For MnSi (P2_13), we search for the pressure that gives a density of 6.42 g/cm³ within 0.03 g/cm³. The runs use PBE in the unnamed plane-wave code. Calculations are available only at -2, -1, 0, 0.9, 1.8, 2.1, 4.2, 4.5, 9, 15, 18, 22.5, 30, 45 and 60 GPa.

At 22.5 GPa, the result is 6.55 g/cm³.

The current result is too high. It is known that pressure raises the density. The search therefore moves to 9 GPa, which gives 6.22 g/cm³.

A linear estimate from the last two runs gives about 17.18 GPa. We run at 18 GPa, the closest setting, and obtain 6.44 g/cm³.

The target is reached within the tolerance. In total, three runs were made.